Adjustment of pressure to reach a set lattice parameter c for Sr2ZrHfO6 (P4/mmm)

For Sr2ZrHfO6 (P4/mmm), the pressure giving a lattice parameter c of 8.2422 Å, to within 0.0100 Å, was sought through a series of calculations with PET-OMat-S in UPET 0.3.1. The available settings were limited to 0, 4, 8 and 16 GPa, and no runs were made at other values.

Starting at 0 GPa, the calculation returned 8.3137 Å. The value so far was too high. Since pressure usually shortens the lattice parameters, the next run used 8 GPa, which gave 8.1871 Å. The straight line through the two most recent results crossed the target near 4.5 GPa. At 4 GPa, the nearest available setting, the result was 8.2470 Å. The target of 8.2422 Å was thereby met within the tolerance, and the search ended after three runs.